The target is a formation energy of −1.854 eV/atom, within 0.070 eV/atom, among 9 crystals of space group C2/m. We evaluate the candidates singly with PBEsol in GPAW. The known mean atomic mass of all candidates appears in the table below.

\begin{tabular}{lr}
\hline
candidate & mean atomic mass (u) \\
\hline
InPb & 161.0 \\
NaTlSb2S4 & 74.9 \\
Al4GeO8 & 23.7 \\
ZrHfW2C4 & 85.7 \\
AgAuPd6Sn4 & 118.2 \\
VPt2Te2Se4 & 112.5 \\
HfMnSi2Pb2 & 117.3 \\
NbWSi2Ge2 & 79.7 \\
Hf2Nb4C3 & 85.0 \\
\hline
\end{tabular}

The choice follows a trend in earlier results for crystals of space group C2/m: a higher mean atomic mass usually comes with a higher formation energy. AgAuPd6Sn4 comes first and gives −0.452 eV/atom. The result exceeds the target. We therefore pick NaTlSb2S4, whose mean atomic mass is lower at 74.9 u, and obtain −0.521 eV/atom. Too high. The next candidate, Al4GeO8, has a lower mean atomic mass (23.7 u) and yields −2.740 eV/atom. The screening stops at this point. For the target of −1.854 eV/atom, the results so far and the guiding rule call for a mean atomic mass between 23.7 u and 74.9 u. None of the candidates still untried lies in that interval. Of the crystals computed, Al4GeO8 comes closest, with −2.740 eV/atom.